Finding the right pressure for a chosen lattice parameter a in Sr2HfSnO6 (C2/m)

We want the pressure at which Sr2HfSnO6 (C2/m) has a lattice parameter a of 10.000 Å, to within 0.007 Å, and we find it with MACE-MPA-0 calculations in MACE. The possible settings are 0, 1.5, 3 and 4.5 GPa. Runs at other values are not an option.

At 0 GPa, the first calculation comes out at 10.021 Å. With the current value too high, we can use a simple physical fact. Pressure usually shortens the lattice parameters. Following this, the search moves to 1.5 GPa and obtains 9.988 Å. No setting hits the target. The target of 10.000 Å lies between the results for 0 GPa and 1.5 GPa, two neighbouring settings, yet neither comes within the tolerance. The closest is 1.5 GPa, at 9.988 Å. A straight line between the two results would reach the target at about 1.0 GPa.